# Matching a target substitution energy within arsenic-doped crystals that contain sulfur

Task: among 12 arsenic-doped crystals that contain sulfur, find one with a substitution energy of 1.8 eV, within 0.1 eV. Method: PBE+D3(BJ). Program: VASP. One candidate per run. The candidates and their change in volume per atom, as known from earlier calculations, are as follows.

```
candidate,crystal structure,defect,change in volume (%)
WTeS,P-3m1,"As-doped, −2.25% biaxial strain in the (0001) plane, cell of 24 atoms",-1.52
Ta2Se3S,P3m1,"As-doped, cell of 24 atoms",-1.59
W2SnS6,P3m1,"As-doped, cell of 36 atoms",-0.68
BiSCl,Pnma,"As-doped, cell of 24 atoms",0.60
HfSn4Se3S7,Cm,"As-doped, cell of 30 atoms",-0.55
TaW2MoS8,P-6m2,"As-doped, cell of 36 atoms",0.39
HfSeS,P-6m2,"As-doped, cell of 24 atoms",1.12
SnS2,P6_3mc,"As-doped, cell of 24 atoms",0.52
PtSnSe3S,P3m1,"As-doped, cell of 24 atoms",-1.47
Sc2CuSeS3,P-6m2,"As-doped, cell of 28 atoms",-1.35
BiSb3Te5S,R3m,"As-doped, cell of 40 atoms",-1.46
ZrTiS4,P-3m1,"As-doped, cell of 24 atoms",-1.43
```

For arsenic-doped crystals that contain sulfur, earlier results link change in volume per atom and substitution energy. A larger change in volume per atom mostly comes with a higher substitution energy. The choice below follows this.

Run 1 is for As-doped WTeS. It gives 0.1 eV. Too low. So the next candidate has a larger change in volume per atom. This is As-doped HfSeS, at 1.12 %. Result: 2.0 eV. A linear estimate places the target near a change in volume per atom of 0.84 %. The next candidate is As-doped BiSCl (0.60 %), the closest of those remaining, with a result of 2.2 eV. The result for As-doped BiSCl moved away from the target. This goes against the rule of thumb. So the change in volume per atom is not all that counts. The search goes on. To bring the value down, the search moved to a smaller change in volume per atom: As-doped TaW2MoS8, with 0.39 %, gave 2.4 eV. This step went away from the target, although the rule of thumb said otherwise. So the change in volume per atom does not explain everything. As-doped TaW2MoS8 is set aside, and the search continues. Because the last result is too high, the search moves to a crystal with a smaller change in volume per atom, namely As-doped W2SnS6 (-0.68 %). The result is 1.7 eV. The result is within the tolerance. This crystal is the answer. The search took five runs.